## On finding a specified maximum zone-centre phonon frequency without LO shift among crystals that contain indium

Calculations with PBE in VASP are used to find, among 11 crystals that contain indium, one with a maximum zone-centre phonon frequency without LO shift of 582 cm⁻¹ within 20 cm⁻¹. Each calculation treats a single candidate. Values of the bulk modulus are available for every candidate from prior calculations. They are given in the table.

| candidate | bulk modulus (GPa) |
|---|---|
| In5Sb3As2 (I-4m2) | 40.7 |
| YIn2N3 (P-3m1) | 156.0 |
| AlInAs2 (P-4m2) | 57.5 |
| Al2Ga3InP3N3 (P31m) | 103.9 |
| ScAl2InN4 (R-3m) | 208.8 |
| LiInTe2 (R3m) | 21.5 |
| YScInN3 (P-3m1) | 169.6 |
| In3SbP2 (I-4m2) | 50.0 |
| YAl2InN4 (P3m1) | 139.5 |
| GaIn2SbAs2 (I-4m2) | 46.3 |
| Mg2MnIn (Heusler) | 47.8 |

Earlier results for crystals that contain indium show that those with a higher bulk modulus mostly have a higher maximum zone-centre phonon frequency without LO shift. This guides the choice of the next candidate.

The first calculation, for GaIn2SbAs2, yields a maximum zone-centre phonon frequency without LO shift of 219 cm⁻¹.

Since the value is too low, the search moves to a higher bulk modulus and takes YIn2N3 (156.0 GPa), which yields 546 cm⁻¹.

By a linear estimate, the target corresponds to a bulk modulus of about 168.1 GPa. The candidate nearest to this, YScInN3 at 169.6 GPa, yields 585 cm⁻¹.

The crystal sought has thereby been found, after three runs in total.